At which biaxial strain in the (001) plane does the density of NbAlFe2 (Heusler) reach 7.478 g/cm³, within 0.010 g/cm³? This is determined by calculations with PBE in CP2K. Calculations can be carried out at -1.5, -0.75, 0, +0.75 and +1.5 % and at no other settings.

The first run is made at 0 %. Result: 7.403 g/cm³. Because stretching a crystal usually lowers its density, and the value obtained so far is too low, the search was moved to -1.5 %. This run gave 7.551 g/cm³.

A straight line through the last two runs reaches the target at about -0.76 %. The nearest available setting, -0.75 %, gives 7.477 g/cm³. This falls within the tolerance, so no further settings were tried.